The task is to find which of 13 crystals that contain fluorine has a transverse speed of sound of 1.24 km/s, to within 0.07 km/s. Calculations with PET-MAD-S 1.6 in UPET give the transverse speed of sound of one candidate at a time. The table below collects the volume per atom of every candidate, taken from earlier calculations.

| candidate | volume per atom (Å³) |
|---|---|
| CsRbF2 (R-3m) | 24.64 |
| Ba4ClF7 (Pm) | 20.56 |
| CaMgNF (I-4m2) | 13.35 |
| K2YTe2F (Cmmm) | 31.23 |
| AgGeF6 (P-1) | 13.09 |
| K2AlF5 (P4/mmm) | 16.03 |
| CuSnPF (P4/mmm) | 17.38 |
| Sr3PbF8 (C2/m) | 16.49 |
| Cs2InAgClF5 (I4mm) | 20.76 |
| LuCuPF (R3m) | 15.14 |
| Sr3CdF8 (Pm-3m) | 15.36 |
| CsPbIF2 (Pmmm) | 31.31 |
| LuYF6 (P2/m) | 14.19 |

For crystals that contain fluorine, earlier results link a larger volume per atom to a lower transverse speed of sound in most cases, and the search relies on this link.

1. We begin with CaMgNF and obtain 4.25 km/s.
2. Too high, so we pick a crystal with a larger volume per atom. The choice is CsPbIF2, at 31.31 Å³, which gives 1.00 km/s.
3. A linear estimate calls for a volume per atom of about 29.98 Å³. The nearest candidate still untried is K2YTe2F, at 31.23 Å³, and its result is 1.95 km/s.

The search finds no crystal that meets the target. Its rule and the data collected so far limit the volume per atom of the wanted crystal to the range from 31.23 Å³ to 31.31 Å³, but the list of untried candidates contains none in that range. CsPbIF2 gives the nearest value, 1.00 km/s.